Which pressure gives the minimum direct gap we want for RbI (rock salt)

Goal: find the pressure that brings the minimum direct gap of RbI (rock salt) to 5.98 eV, give or take 0.01 eV. Method: G0W0@LDA, code: ABINIT 10.8.3. We did not relax the structures again here. They come from an earlier relaxation with r2SCAN. Runs are possible only at 0, 0.5, 1 and 1.5 GPa.

We start at 0.5 GPa and get 5.93 eV. We are below the target and do not yet know which way to move. So the next run is at 1.5 GPa, which gives 6.04 eV.

Drawing a straight line through the last two points puts the target near 0.95 GPa. So we go to 1 GPa, which gives 5.99 eV. The run at 1 GPa gives 5.99 eV, within tolerance. We needed three runs to get there.